Which of 11 crystals that contain iodine has a band gap of 1.824 eV, within 0.200 eV? Candidates are calculated one at a time, using PBEsol in Quantum ESPRESSO. The formation energy of every candidate is known from earlier calculations. It is listed below.

| candidate | formation energy (eV/atom) |
|---|---|
| CsGeI2Cl (Pmmm) | −1.102 |
| AgAsPI (Pmm2) | 0.226 |
| Na3IO (Pm-3m) | −1.330 |
| RbCaI3 (Pnma) | −1.780 |
| Na4IBr3 (Pm-3m) | −1.599 |
| Na4I3F (Pm-3m) | −1.550 |
| Cs2BaSnI6 (P4/m) | −1.479 |
| CsRbZrI3Br3 (C2) | −1.628 |
| Cu3IO (Pm-3m) | −0.037 |
| La6In8ICl (I4/m) | −0.876 |
| BaSrI2F2 (P2_1/m) | −2.926 |

Earlier results for crystals that contain iodine show a trend. Those with a higher formation energy mostly have a smaller band gap. This guides the choice.

The opening candidate, BaSrI2F2, yields 4.017 eV.

The result exceeds the target. So the search moves to a higher formation energy, picking RbCaI3 (−1.780 eV/atom). The result is 3.364 eV.

That is too high. The next candidate has a higher formation energy: La6In8ICl, at −0.876 eV/atom. It gives 0.000 eV.

A straight line through the last two results puts the target at a formation energy of about −1.366 eV/atom. Of the remaining candidates, Na3IO comes nearest, at −1.330 eV/atom. It gives 2.081 eV.

By a linear estimate, the target lies near a formation energy of −1.274 eV/atom. The next candidate is CsGeI2Cl (−1.102 eV/atom), the closest left. It gives 1.658 eV.

This crystal meets the target of 1.824 eV. The search stops.